## Screening crystals of space group I4/mmm for a specified formation energy

Task: search 13 crystals of space group I4/mmm for a formation energy of -0.286 eV/atom within 0.040 eV/atom, running r2SCAN in VASP 6.6.1 for one candidate at a time.

Start from mean nearest-neighbour distance, known for each candidate from earlier calculations.

| candidate | mean nearest-neighbour distance (Å) |
|---|---|
| CaPt2P2 | 2.500 |
| Hf3Nb2C5 | 2.270 |
| YbPd2Pb2 | 2.863 |
| InAg4Sn2Sb | 2.850 |
| TiTa2Mo2C5 | 2.153 |
| YSc2N3 | 2.230 |
| Ga2TeS2 | 2.680 |
| Mg4Bi2O | 2.415 |
| WSi2 | 2.591 |
| VSi2 | 2.548 |
| ZrTa2C3 | 2.238 |
| Nb2Mo3 | 2.759 |
| HfTi2C3 | 2.153 |

Use the trend found earlier for crystals of space group I4/mmm: a larger mean nearest-neighbour distance mostly means a higher formation energy.

The first candidate is HfTi2C3, with a formation energy of -1.038 eV/atom. The result is below the target, so we move to a larger mean nearest-neighbour distance and take CaPt2P2, at 2.500 Å. Result: -0.824 eV/atom. This is too low, so a crystal with a larger mean nearest-neighbour distance comes next: Ga2TeS2, with a mean nearest-neighbour distance of 2.680 Å. It gives -0.029 eV/atom. A linear estimate places the target at about 2.622 Å in mean nearest-neighbour distance. Of the remaining crystals, WSi2 (2.591 Å) is nearest. Result: -0.304 eV/atom. This crystal meets the tolerance and ends the search.